### Solution: choosing the biaxial strain in the (010) plane that gives Zn2CdHgS4 (Cm) its wanted band gap

Question: which biaxial strain in the (010) plane gives Zn2CdHgS4 (Cm) a band gap of 1.357 eV, within 0.004 eV? It is answered by runs with r2SCAN in GPAW. Runs can be done only at -3.6, -2.4, -1.2 and 0 %.

Starting at -2.4 %, the result is 1.380 eV. Too high so far. A second run at -1.2 %, needed to see the direction, gives 1.356 eV.

That result is close enough to the target of 1.357 eV, and the search stops after two runs. Between the runs, an interpolation gives about -1.25 % for exactly 1.357 eV.